# The volume per atom of LaLuF6 (P2/m) as a function of strain along [010] under uniaxial stress

For LaLuF6 (P2/m), we seek the strain along [010] under uniaxial stress at which the volume per atom equals 16.136 Å³ within 0.010 Å³, using PBE calculations in VASP. For reference, the available settings are 0, +0.8, +1.6 and +2.4 %, and no others.

At 0 %, the first calculation yields 15.913 Å³. A value that is too low calls for a change of setting, and stretching a crystal usually gives it more volume. The next choice is +1.6 %, with a result of 16.062 Å³.

A linear estimate based on the two most recent runs points to about +2.39 %. Running at the nearest setting, +2.4 %, gives 16.139 Å³. With this, the target of 16.136 Å³ is reached within the tolerance, and no further runs are needed.